### The minimum direct gap across crystals of two elements and how to locate a target value

Among 13 crystals of two elements, we look for a minimum direct gap of 4.49 eV, within 0.20 eV. The minimum direct gap of each candidate is calculated in turn, with optB88-vdW in SIESTA. Keep in mind that the structures were not relaxed with the same method: the relaxation was done with PBEsol. To guide the search we use the mean atomic mass, already known for each candidate and listed below.

| candidate | mean atomic mass (u) |
|---|---|
| Si3N4 (P6_3/m) | 20.0 |
| In2O3 (Ia-3) | 55.5 |
| Ta2O5 (Cmmm) | 63.1 |
| Zr3N4 (Fd-3m) | 47.1 |
| Ta3N5 (Cmcm) | 76.6 |
| GaP (wurtzite) | 50.3 |
| BaSi2 (Pnma) | 64.5 |
| Ge3N4 (Fd-3m) | 39.1 |
| GeTe (R3m) | 100.1 |
| Cr2O3 (R-3c) | 30.4 |
| SrSi2 (Pnma) | 47.9 |
| SiO2 (Ima2) | 20.0 |
| SiC (R3m) | 20.0 |

Among crystals of two elements, a higher mean atomic mass has mostly gone with a smaller minimum direct gap in earlier results. This tells us where to look first. We start with Cr2O3. Its minimum direct gap is 1.59 eV. Too low. We therefore choose Si3N4, with a lower mean atomic mass of 20.0 u, and obtain 4.54 eV. This crystal is the one we were looking for, since its result lies within the tolerance of the target.